**B3Sb2As (Imm2): choosing the biaxial strain in the (001) plane to reach a target in-plane stress**

We want to find the biaxial strain in the (001) plane at which B3Sb2As (Imm2) has an in-plane stress of 2.44 GPa, give or take 0.30 GPa. The runs use PBEsol in Quantum ESPRESSO. For this question the available settings are -1.5, -0.75, +0.75 and +1.5 %. Intermediate values cannot be run.

The search begins at +1.5 %, with a result of 3.41 GPa. The result so far is too high, and more stretching needs more tensile stress. On that basis the search continues with -0.75 %, which returns -1.85 GPa.

From the last two runs, a linear estimate gives about +1.09 %. At +0.75 %, the nearest available setting, the result is 1.76 GPa. Between the neighbouring settings +0.75 % and +1.5 % the result crosses the target of 2.44 GPa, but neither run is within the tolerance. We therefore report the closer one, +0.75 %, with 1.76 GPa. A straight line through the two results suggests the target lies at about +1.06 %.